Among 9 crystals of four elements, I looked for one with a formation energy of -2.3069 eV/atom to within 0.0900 eV/atom, running SevenNet-l3i5 in SevenNet on one candidate after the other. The table lists the mean nearest-neighbour distance for each candidate, as obtained in earlier calculations.

<table>
<tr><th>candidate</th><th>mean nearest-neighbour distance (Å)</th></tr>
<tr><td>ZrHf2TiO8 (P-4m2)</td><td>2.031</td></tr>
<tr><td>In2Cu2SeS3 (C2)</td><td>2.383</td></tr>
<tr><td>Hf2AlW2C3 (P-3m1)</td><td>2.284</td></tr>
<tr><td>ZnCu2PbO4 (P-3m1)</td><td>1.915</td></tr>
<tr><td>NbWSi3C5 (P3m1)</td><td>1.934</td></tr>
<tr><td>Al2Ga2GeO8 (Cm)</td><td>1.844</td></tr>
<tr><td>CdFeCoPb (P4mm)</td><td>2.746</td></tr>
<tr><td>Zn7HgSeS7 (Pm)</td><td>2.381</td></tr>
<tr><td>TiTaWSi6 (P2)</td><td>2.548</td></tr>
</table>

Earlier results for crystals of four elements show that those with a larger mean nearest-neighbour distance mostly have a higher formation energy. That guides the choice of the next candidate. The first candidate is NbWSi3C5, with a formation energy of 0.0215 eV/atom. To bring the value down, the next candidate has a smaller mean nearest-neighbour distance: Al2Ga2GeO8 (1.844 Å). The result is -2.2453 eV/atom. That is within the tolerance, so this crystal is the one being looked for.